### Finding the share of Nb replaced by Ti that gives TaNb3O8 (Pmmm) the wanted density

We look for the share of Nb replaced by Ti at which TaNb3O8 (Pmmm) has a density of 6.13 g/cm³, within 0.06 g/cm³, and run r2SCAN calculations in VASP to find it. We can run the calculations only at 0, 33.3, 66.7 and 100 %.

We start at 33.3 % and get 6.50 g/cm³.

The value is too high. With only one run we cannot tell the direction, so a second run at 66.7 % follows and gives 6.14 g/cm³.

With this result inside the tolerance, the search is complete.